## Locating a chosen maximum zone-centre phonon frequency without LO shift among crystals of three elements

This section searches 14 crystals of three elements for a crystal with a maximum zone-centre phonon frequency without LO shift of 381 cm⁻¹, to within 30 cm⁻¹. Each candidate in turn is calculated in UPET with PET-OMAD-S.

Each candidate's mean atomic mass is known beforehand and appears in the table below.

```json
[
  {"candidate": "PdPtSi2 (Pmn2_1)", "mean atomic mass (u)": 89},
  {"candidate": "PbSbS2 (P6_3/mmc)", "mean atomic mass (u)": 98},
  {"candidate": "GaInS3 (Cm)", "mean atomic mass (u)": 56},
  {"candidate": "CuPtSn2 (P-3m1)", "mean atomic mass (u)": 124},
  {"candidate": "LiSbTe2 (R-3m)", "mean atomic mass (u)": 96},
  {"candidate": "Ge7Sn3Pb2 (Cm)", "mean atomic mass (u)": 107},
  {"candidate": "MgAuPd6 (P4/mmm)", "mean atomic mass (u)": 107},
  {"candidate": "LiAlC (P6_3/mmc)", "mean atomic mass (u)": 15},
  {"candidate": "Si4SnC5 (P3m1)", "mean atomic mass (u)": 29},
  {"candidate": "ZnHgS2 (P4/mmm)", "mean atomic mass (u)": 83},
  {"candidate": "AlB2As3 (I-4m2)", "mean atomic mass (u)": 46},
  {"candidate": "Si14GeC (P-42m)", "mean atomic mass (u)": 30},
  {"candidate": "Ti2AlCu (P4/mmm)", "mean atomic mass (u)": 47},
  {"candidate": "Sc3V3N8 (P-6)", "mean atomic mass (u)": 29}
]
```

For crystals of three elements, earlier results link a higher mean atomic mass to a lower maximum zone-centre phonon frequency without LO shift in most cases. The choice of the next candidate follows this rule.

For Si4SnC5, the first candidate, the calculation gives 898 cm⁻¹. This is too high, so a crystal with a higher mean atomic mass comes next: Ge7Sn3Pb2, with 107 u. It gives 237 cm⁻¹. A straight line through the last two results puts the target at a mean atomic mass of about 90 u. Of the crystals left, PdPtSi2 comes nearest, at 89 u, and gives 396 cm⁻¹. The crystal sought is therefore this one, found within the tolerance of the target after three runs.